Which of these 11 crystals of space group P6/mmm has a bulk modulus of 96 GPa, within 8 GPa? Each candidate is calculated in turn, with PET-OMat-S in UPET.

Earlier calculations give the mean nearest-neighbour distance of each candidate:

```
candidate,mean nearest-neighbour distance (Å)
YSi2,2.609
VB2,1.920
Mg2CrB6,1.970
CaHfNi10,2.461
ZrCr3B2,2.281
BaLi2,3.335
NbB2,2.018
ThV2H2,2.045
TaB2,2.009
ThLaAg4,2.982
CaZrNi10,2.465
```

In crystals of space group P6/mmm, the bulk modulus is mostly lower where the mean nearest-neighbour distance is larger. Earlier results show this, and we use it to choose. For NbB2, the first candidate, the calculation gives 263 GPa. Too high. Next comes a crystal with a larger mean nearest-neighbour distance, ThLaAg4 (2.982 Å). Result: 65 GPa. Since the result is too low, the next candidate has a smaller mean nearest-neighbour distance. This is YSi2, with 2.609 Å. Its result: 78 GPa. The last two results define a straight line. It meets the target near a mean nearest-neighbour distance of 2.093 Å. Closest left: ThV2H2, at 2.045 Å, giving 96 GPa. That is close enough to 96 GPa. This crystal is the answer.